Among 10 crystals of two elements, we search for one with a heat capacity at 300 K of 18.9 J/(K·mol of atoms) within 0.3 J/(K·mol of atoms), calculating each candidate separately with PET-OMAD-S in UPET. The mean nearest-neighbour distance of each candidate is known from earlier calculations and is listed in the table below.

| candidate | structure | mean nearest-neighbour distance (Å) |
|---|---|---|
| V2In | I4/mmm | 2.6086 |
| RuB2 | Fddd | 2.0108 |
| Rb2S | antifluorite | 3.3225 |
| CaS | rock salt | 2.8165 |
| Li3P | P6_3/mmc | 2.4579 |
| Ta2Co | I4/mcm | 2.5433 |
| InPd | CsCl type | 2.8126 |
| ZrO2 | P2_1/c | 2.0814 |
| AlNi | CsCl type | 2.4796 |
| CuRu | WC type | 2.6030 |

Among crystals of two elements, earlier results show that the heat capacity at 300 K is mostly higher where the mean nearest-neighbour distance is larger. This rule guides the search.

The first candidate is AlNi, whose heat capacity at 300 K comes out as 23.0 J/(K·mol of atoms). Too high, then. Next is RuB2, whose mean nearest-neighbour distance of 2.0108 Å is smaller, and it yields 17.1 J/(K·mol of atoms). A straight line through the last two results puts the target at a mean nearest-neighbour distance of about 2.1538 Å. Of the remaining candidates, ZrO2 (2.0814 Å) comes nearest and gives 19.1 J/(K·mol of atoms). This is the crystal we were looking for, so the search ends.